### Finding the share of Zn replaced by Mg that gives Zn2GeSnN4 (Pc) a target mean nearest-neighbour distance

Target: a mean nearest-neighbour distance of 1.9713 Å for Zn2GeSnN4 (Pc), to within 0.0007 Å, by varying the share of Zn replaced by Mg. Calculations were done with PBE in VASP. The settings open to us are limited to 0, 25, 50, 75 and 100 %.

The first run, at 100 %, gives 1.9833 Å. Starting from an extreme setting gave a value above the target. That leaves only the settings on one side, and 75 % comes next, at 1.9808 Å. Right direction, not far enough: the run at 25 % yields 1.9708 Å. That meets the tolerance, and the search finishes after three runs.